One at a time, 12 crystals that contain sulfur are calculated with PBE+D3(BJ) in SIESTA until one shows a density of 7.546 g/cm³, within 0.200 g/cm³.

The following table gives the known mean atomic mass of each candidate.

```
candidate    structure  mean atomic mass (u)
SiS2         CdI2 type                 30.74
Zn5CdS6           P3m1                 52.64
MgZnCd2S2O2       Amm2                 51.33
MgS                R3m                 28.18
MgZn3Se2S2        P3m1                 55.31
Mg3Zn2S5          Immm                 36.40
SnS2             I-42d                 60.94
GaIn2Se2S           Cm                 81.56
NaAgGeS3          P2_1                 49.95
CdHg5S6             Pm                108.98
MgZnCdS2O       Cmc2_1                 47.04
Bi2Te2S           R-3m                141.04
```

Earlier results for crystals that contain sulfur show that those with a higher mean atomic mass mostly have a higher density, which guides the choice among these candidates.

For SnS2, the first candidate, the result is 3.829 g/cm³.

Too low a result calls for a higher mean atomic mass, and Bi2Te2S, with 141.04 u, gives 7.530 g/cm³.

The crystal thus meets the target within the tolerance, and the search ended.